# Setting the density of HfSn4Se10 (P-3m1) by adjusting the biaxial strain in the (0001) plane

I ask at which biaxial strain in the (0001) plane the density of HfSn4Se10 (P-3m1) reaches 6.094 g/cm³, within 0.007 g/cm³, and answer this with rev-vdW-DF2 calculations in VASP 6.6.1. Only the settings -1, -0.5, 0, +0.5 and +1 % could be computed, so the answer has to be chosen from among them.

At 0 %, the first calculation yields 6.125 g/cm³.

At this point my result was too high. It is known that stretching a crystal usually lowers its density, so the next setting I chose was +0.5 %, and it yielded 6.093 g/cm³. The result agrees with 6.094 g/cm³ within the tolerance, which concluded the search. In total I made two runs.